Effect of biaxial strain in the (001) plane on the density of CoNiSi4 (C2/m)

At what biaxial strain in the (001) plane does the density of CoNiSi4 (C2/m) come to 5.115 g/cm³, within 0.008 g/cm³? Calculations with LDA in VASP answer this. Results are available solely for 0, +1, +2 and +3 %.

Run one, at +1 %, gives 5.063 g/cm³.

The result is too low, and because stretching a crystal usually lowers its density, the correction points toward 0 %. The run there gives 5.113 g/cm³. The target of 5.115 g/cm³ is thus met within the tolerance.